Calculations with PBE in CP2K determine the share of S replaced by Se at which the mean nearest-neighbour distance of PbS (rock salt) comes to 3.0473 Å, within 0.0050 Å. Calculations are available only at 0, 25, 50, 75 and 100 %.

The first run, at 0 %, gives 3.0183 Å. Since the first run, at an extreme setting, came out too low, only the settings on one side remain. Setting 25 % follows and gives 3.0455 Å. The result is within the tolerance, so the search stops here, after two runs.